### Matching a wanted effective hole mass among crystals of four elements

Our goal is a crystal with an effective hole mass of 0.82 mₑ, within 0.08 mₑ, among 11 crystals of four elements. With r2SCAN in VASP 6.6.1, we calculate one candidate at a time until we find one. For every candidate the band gap is known from earlier calculations, and the table below summarises these values.

| candidate | structure | band gap (eV) |
|---|---|---|
| K3NaTe2O6 | P-3 | 3.94 |
| KIn3P2Te2 | P-4m2 | 0.59 |
| Al6SbAs2P3 | Pm | 0.93 |
| K2ScAuCl6 | Fm-3m | 2.25 |
| YScAl2N4 | P2/m | 1.04 |
| Zn2GaAgSe4 | I-42m | 1.25 |
| AlCd2AgS4 | I-42m | 1.78 |
| Sn2Pb3Te4Se | R3m | 0.51 |
| Ga4SbAs2P | P-42m | 0.51 |
| TiAl2PbO6 | P4/mmm | 0.64 |
| Zr2SiGeO8 | Pmmm | 1.94 |

The choice of candidates is guided by earlier results for crystals of four elements, in which a larger band gap mostly comes with a larger effective hole mass.

We begin the search with K3NaTe2O6, obtaining an effective hole mass of 2.09 mₑ. Since we are above the target, the next candidate should have a smaller band gap. We choose K2ScAuCl6, whose band gap is 2.25 eV, and get 0.83 mₑ. With this result the search is over, because this crystal is the one being sought.